Fe2SbTe (P-6m2): adjusting strain along [0001] under uniaxial stress to reach a given maximum atomic spin moment

Target: a maximum atomic spin moment of 1.915 μB for Fe2SbTe (P-6m2), to within 0.006 μB, by varying the strain along [0001] under uniaxial stress. Calculations were done with r2SCAN in VASP 6.6.1. Relaxation of the structures had been done with PBEsol ahead of these runs. We can carry out calculations at -1.6, -0.8, 0, +0.8 and +1.6 %, and at no other settings.

The first run, at 0 %, gives 1.928 μB.
The value lies above the target, so a second point at -1.6 % was calculated to fix the direction. It gives 1.868 μB.
Since -1.6 % and 0 % bracket the target, the next run is at -0.8 %, which gives 1.900 μB.
The target of 1.915 μB is bracketed by -0.8 % and 0 %, which sit next to each other among the settings. Neither result is within the tolerance. 0 % is the nearer, at 1.928 μB, and a straight line between the two reaches the target at about -0.37 %.